For TiCrP (P-62m), the task is to find the pressure at which the lattice parameter c equals 3.1831 Å to within 0.0060 Å. The runs below are PBEsol calculations done in VASP. You may choose only among 0, 5, 10, 15 and 20 GPa, since no other settings can be run.

A first calculation at 0 GPa yields 3.2003 Å. At this point the value is too high. It is known that pressure usually shortens the lattice parameters, so the search moves to 5 GPa. The result there is 3.1719 Å. The target 3.1831 Å lies between the results for 0 GPa and 5 GPa, which are neighbouring settings, but neither result is within the tolerance. The closest is 5 GPa, with 3.1719 Å. A straight line between the two results reaches the target at about 3.0 GPa.